One candidate at a time, calculations with MACE-MPA-0 in MACE determine the mean nearest-neighbour distance until one of 12 crystals of three elements gives 2.51 Å within 0.04 Å.

The following table lists the mean atomic mass of each candidate, which is already known.

| candidate | structure | mean atomic mass (u) |
|---|---|---|
| Al2CoCu2 | Imm2 | 48.0 |
| Fe2Ni2Pt | R-3m | 84.8 |
| WMo3C4 | Imm2 | 65.0 |
| Na2GeS3 | Cmc2_1 | 35.8 |
| Si2GeSn | Cm | 61.9 |
| MnPbTe2 | C2/m | 129.3 |
| LaOs2Si2 | I4/mmm | 115.1 |
| CsNiI3 | P6_3/mmc | 114.5 |
| Zn2NiPt | Pmmm | 96.1 |
| CrPdO2 | R-3m | 47.6 |
| NbTlO4 | Cmmm | 60.2 |
| Nb2CrN3 | I4/mmm | 46.6 |

The search relies on a trend from earlier results for crystals of three elements: where the mean atomic mass is higher, the mean nearest-neighbour distance is mostly larger as well.

Starting with CrPdO2, the search obtains 2.02 Å. Too low. A candidate with a higher mean atomic mass follows, namely Zn2NiPt at 96.1 u, and yields 2.60 Å. A straight line through the last two results reaches the target at a mean atomic mass near 88.6 u. Nearest among those left is Fe2Ni2Pt (84.8 u), with a result of 2.53 Å. This matches the target of 2.51 Å, and the search ends after three runs.